### Exercise: searching chlorine-doped crystals for a wanted change in volume per atom

This example searches among 11 chlorine-doped crystals. The goal is a change in volume per atom of 3.77 %, within 0.20 %. Each run calculates one candidate with MACE-MPA-0 in MACE 0.3.16.

We already know the distance to the site's neighbours of every candidate from earlier calculations. The values are as follows.

```
candidate    crystal structure                                                                 defect  mean distance to neighbours (Å)
CuO                   wurtzite                                             Cl-doped, cell of 36 atoms                            2.394
Mg2ZnCd2S5                Imm2                                             Cl-doped, cell of 30 atoms                            2.746
BaSrTi2O6                  R3m                                             Cl-doped, cell of 30 atoms                            2.457
WO3                     P4/nmm                                             Cl-doped, cell of 32 atoms                            2.348
Zn5Cd2Se2S5                R3m                                             Cl-doped, cell of 42 atoms                            2.690
FeS2                      Pnnm      Cl-doped, +2% biaxial strain in the (001) plane, cell of 24 atoms                            2.373
RuS2                      Pa-3                                             Cl-doped, cell of 48 atoms                            2.446
LiGaS2                   I-42d                                             Cl-doped, cell of 32 atoms                            2.550
Mg2InCuS4                I-42m                                             Cl-doped, cell of 32 atoms                            2.829
MgZnO2                    Amm2  Cl-doped, −0.5% biaxial strain in the (10-10) plane, cell of 32 atoms                            2.358
Cu2O                      Cmme    Cl-doped, +2.4% biaxial strain in the (110) plane, cell of 24 atoms                            2.213
```

Among chlorine-doped crystals, a larger distance to the site's neighbours mostly goes with a smaller change in volume per atom. This is known from earlier results, and it guides our choice.

Start with Cl-doped WO3. Its change in volume per atom is 4.30 %.

The value exceeds the target. Next is Cl-doped FeS2, with a larger distance to the site's neighbours, namely 2.373 Å. The calculation gives 0.56 %.

This is too low. So we pick a crystal with a smaller distance to the site's neighbours: Cl-doped MgZnO2, with 2.358 Å. It gives 3.35 %.

Summary of the search. Lower bound on the distance to the site's neighbours: 2.348 Å. Upper bound: 2.358 Å. Both bounds follow from the results so far and the search rule. Untried candidates in this range: none. Closest result: Cl-doped MgZnO2, with 3.35 %.